For BiVO4 (I4_1/amd), the question is which biaxial strain in the (001) plane gives a density of 5.84 g/cm³, to within 0.02 g/cm³. It is answered with PET-OMat-S calculations in UPET 0.3.1. The choice of setting is confined to -2.4, -1.2, 0, +1.2 and +2.4 %.

The search starts at 0 %, which gives 6.03 g/cm³. Because stretching a crystal usually lowers its density, a value that is too high points towards +1.2 %. That setting yields 5.93 g/cm³. From the last two runs, a linear estimate places the target at roughly +2.3 %. The run at +2.4 %, the nearest setting, yields 5.83 g/cm³. The result is close enough to the target, and no further runs are needed.